**A target mean nearest-neighbour distance and where to find it among crystals that contain silver**

We want a crystal with a mean nearest-neighbour distance of 2.35 Å, give or take 0.02 Å, from a set of 10 crystals that contain silver. Each candidate gets its own PBE+D3(BJ) calculation in GPAW 26.7.0. The table below gives the mean atomic mass of each candidate, which is known beforehand.

```
candidate               mean atomic mass (u)
AgF2 (fluorite)                        48.62
GaAgSb2Se5 (P3m1)                      90.66
Al8CuAg3 (C222)                        50.25
CaAgAs (P6_3/mmc)                      74.29
AgF2 (P2_1/c)                          48.62
ZnAg (CsCl type)                       86.62
In2CdAg2S5 (P3m1)                      71.81
ScAgI4 (P2/m)                         110.07
Ga2Ag2Se3S (P3m1)                      78.02
Cs2InAgBr2Cl4 (I4/mmm)                 79.01
```

We can use a trend seen before in crystals that contain silver: a higher mean atomic mass mostly comes with a larger mean nearest-neighbour distance. It points to the next candidate.

The search opens with CaAgAs, whose mean nearest-neighbour distance is 2.77 Å. That is too high, so next is a crystal with a lower mean atomic mass. This is AgF2 (fluorite), at 48.62 u, and it gives 2.34 Å. This is the crystal we were looking for, so the search stops here.